This entry records the search for the pressure at which the lattice parameter a of Rb4PCl (P-6m2) reaches 5.64 Å, within 0.01 Å. Each run is a PBEsol calculation performed in Quantum ESPRESSO. Calculations are available only at the following settings: 0, 0.5, 1 and 2 GPa.

The initial setting is 0 GPa, and the corresponding result is 5.68 Å. So far the result is too high. It is known that pressure usually shortens the lattice parameters. The search therefore moves to 1 GPa, which yields 5.59 Å. A linear estimate based on the last two results places the target near 0.44 GPa. The closest setting that can be used is 0.5 GPa, and it yields 5.64 Å. This value meets the target of 5.64 Å within the tolerance, which concludes the search.